## The pressure at which MgZn3Se2S2 (P3m1) reaches a chosen minimum direct gap

The target is a minimum direct gap of 3.00 eV for MgZn3Se2S2 (P3m1), with a tolerance of 0.02 eV, and the setting to be varied is the pressure. The calculations are done with HSE06@PBE in GPAW 26.7.0. Structural relaxation had been carried out with PBEsol before the properties were calculated. Only the settings 0, 2, 4 and 8 GPa are available for the runs.

The first calculation, at 8 GPa, gives 3.31 eV.

With the first run at an extreme setting and its value too high, all remaining choices lay on one side. Of these, 2 GPa was taken next. Its result was 2.99 eV.

This is close enough to the target to end the search, which took two runs in total.